Which of 14 crystals of 5 elements has a band gap of 1.8 eV, within 0.1 eV? To find out, the band gap is calculated with AM05 in SIESTA for one candidate at a time. For the structures themselves, a prior relaxation with PBEsol was used. The following table gives the mean atomic mass, known already, for all candidates.

```
candidate      structure  mean atomic mass (u)
Sr3LaTaAl3O12       Amm2                  42.8
Na2BH4ClO4        P4/nmm                  13.4
Mg8Hg4Te7Se4S       P3m1                  93.2
LaYCo4Au4As4          Pm                 110.8
Na2InH4ClO4       P4/nmm                  22.0
Ti2V2Mn2FeCo        P4mm                  52.8
VPdPt2Si2Ge2          Pm                  93.6
ZrHfSn2Pb4O12       Amm2                  76.4
BaAlGaCl2O3        P-62c                  44.1
Ba2Mn2Se2OF2      I4/mmm                  66.3
BaAlGaBr2O3        P-62c                  55.2
Mg2HgTeSeS            Pm                  81.3
HfSiGeSnO8            P2                  43.8
Ge2BiSbTe4Se          Cm                 118.4
```

Earlier results for crystals of 5 elements show that those with a higher mean atomic mass mostly have a smaller band gap. This trend guides the choice of candidates.

A first calculation, for Na2InH4ClO4, yields a band gap of 3.5 eV. Being too high, the value points to a higher mean atomic mass. Accordingly, BaAlGaBr2O3 (55.2 u) is calculated next, giving 2.7 eV. The linear estimate from the last two results is a mean atomic mass of about 92.6 u. Closest to this among those left is Mg8Hg4Te7Se4S at 93.2 u, giving 0.6 eV. Drawing a straight line through the last two points, one expects the target at a mean atomic mass of roughly 71.5 u. The nearest remaining crystal is ZrHfSn2Pb4O12, with 76.4 u, which yields 2.2 eV. According to a straight line through the two most recent results, the target corresponds to a mean atomic mass of about 80.6 u. Of the crystals not yet calculated, Mg2HgTeSeS, with 81.3 u, lies nearest, and it gives 0.8 eV. In this case the search yields no crystal that meets the requirement. According to the calculations and the rule that directed the choice of candidates, the mean atomic mass sought lies between 76.4 u and 81.3 u. None of the untried crystals has a value there. The closest of the results, 2.2 eV, was obtained for ZrHfSn2Pb4O12 in the course of five runs.